## Selection from films with (001) faces by ionisation energy

Among 9 films with (001) faces, one with an ionisation energy of 6.6 eV, within 0.1 eV, was to be found. Candidates were calculated one at a time with WC in GPAW. Structural relaxation had been carried out beforehand with r2SCAN. Earlier calculations have already provided the band gap of every candidate. These values are listed here:

| candidate | crystal structure | film | band gap (eV) |
|---|---|---|---|
| GeO2(001) | P4_12_12 | 18.0 Å | 2.241 |
| InAs(001) | Pa-3 | 11.1 Å | 0.418 |
| PbSe(001) | rock salt | 9.2 Å | 0.785 |
| CsReO4(001) | I4_1/amd | 14.7 Å | 4.163 |
| Li4HN(001) | I4_1/a | 4.9 Å | 1.170 |
| BeO(001) | P4_2/mnm | 8.1 Å | 5.996 |
| PbS(001) | rock salt | 6.0 Å | 1.680 |
| ZrTiO4(001) | C2/m | 21.7 Å | 2.405 |
| YAsO4(001) | I4_1/a | 11.1 Å | 3.874 |

Among films with (001) faces, earlier results indicate that the ionisation energy is mostly higher where the band gap is larger. This served as a guide in the search.

The first candidate taken was CsReO4(001), and its ionisation energy came out as 7.4 eV. The result exceeded the target, and ZrTiO4(001), whose band gap was 2.405 eV, was chosen for its smaller band gap. It gave 6.2 eV. To bring the result up, YAsO4(001) was taken next, as its band gap of 3.874 eV is larger. It gave 7.3 eV. No crystal meeting the criteria was identified in three runs. A band gap in the range 2.405 eV to 3.874 eV is indicated by the results and by the rule used for the search, but no candidate that has not yet been tried lies in that range. The best result, 6.2 eV, was obtained for ZrTiO4(001).